**Share of Cd replaced by Zn needed for a given lattice parameter c in Cd4Te2SeS (Cm)**

Target: a lattice parameter c of 14.23 Å ± 0.08 Å for Cd4Te2SeS (Cm). Setting varied: share of Cd replaced by Zn. Method: PBEsol, run in VASP 6.6.1. The accessible settings are limited to 0, 12.5, 50, 87.5 and 100 %.

The search starts at 87.5 %, which gives 13.69 Å.

The value is below the target, but one run cannot show the direction. At 12.5 % the result is 14.46 Å.

A straight line through the last two runs reaches the target at about 35 %. The nearest available setting is 50 %, which gives 14.06 Å.

No setting meets the target. 12.5 % and 50 % are neighbours whose results bracket 14.23 Å, but neither lies within the tolerance. The closer is 50 %, with 14.06 Å. A straight line between the two reaches 14.23 Å at about 34 %.